Using MACE 0.3.16 with MACE-MPA-0, we calculate the shear modulus of 15 crystals that contain phosphorus, one at a time, until one reaches 49.8 GPa within 2.0 GPa. Earlier calculations provide the following mean nearest-neighbour distances for the candidates.

\begin{tabular}{lrr}
\hline
candidate & structure & mean nearest-neighbour distance (Å) \\
\hline
In8Sb3As3P2 & P3m1 & 2.687 \\
Al3In2As4P & Cm & 2.471 \\
Mn3Fe3SbP2 & P-6 & 2.340 \\
GaAlP2 & P-4m2 & 2.381 \\
In5As2P3 & I-4m2 & 2.610 \\
AlIn3Sb3P & Pmm2 & 2.644 \\
AlIn5PN5 & P3m1 & 2.146 \\
In5As4P & Cm & 2.640 \\
Li16TaNbP8O & R3 & 2.351 \\
AlGa3In2As3P3 & Cm & 2.453 \\
ScCu2PS2 & I4/mmm & 2.417 \\
Sr2InPO6 & P4/mmm & 2.037 \\
FeCuP2O7 & C2 & 1.624 \\
AlGaSbP & Pm & 2.449 \\
AlB4PN4 & R3m & 1.609 \\
\hline
\end{tabular}

For crystals that contain phosphorus, earlier results suggest that the shear modulus is mostly lower where the mean nearest-neighbour distance is larger, and the search follows this trend.

We start with AlB4PN4, which gives 126.6 GPa. The result is above the target. Next is Al3In2As4P, with a larger mean nearest-neighbour distance of 2.471 Å, giving 29.2 GPa. A linear estimate from the last two points suggests a mean nearest-neighbour distance near 2.289 Å. Of those left, Mn3Fe3SbP2, at 2.340 Å, comes closest and yields 50.3 GPa. This crystal is the one we were looking for, and the search ends here after three runs.